Our target is a band gap of 0.980 eV for NaLiS2 (P6_3/mmc), with a tolerance of 0.007 eV. The setting we vary is the biaxial strain in the (0001) plane, and each run uses PBE in Elk. In this workflow the setting can take the values 0, +0.75, +1.5 and +2.25 % and nothing in between.

The first run, at 0 %, gives 0.882 eV. The first run used the setting at one end of the available range, and its result was too low. That leaves only the settings on one side, so the workflow moves on to +1.5 %, which gives 0.983 eV. Since this is close enough to 0.980 eV, within the tolerance, no further runs are needed. The search took two runs in total. Interpolating between the runs, the value would be exactly 0.980 eV at about +1.455 %.